My question here is simple: what strain along [0001] under uniaxial stress brings the density of GeC (P6_3/mmc) to 4.525 g/cm³, give or take 0.008 g/cm³? To find out, I ran r2SCAN+rVV10 calculations in VASP. Only the following settings could be computed: -3.6, -2.4, -1.2 and 0 %.

At 0 %, the result is 4.357 g/cm³. So far the value was too low. It is well established that stretching a crystal usually lowers its density, so the next setting to try was -2.4 %, and it gave 4.465 g/cm³. Drawing a straight line through the last two results, I expect the target near -3.7 %. I ran the closest available setting, -3.6 %, and got 4.520 g/cm³. This is within the tolerance, so the search is over.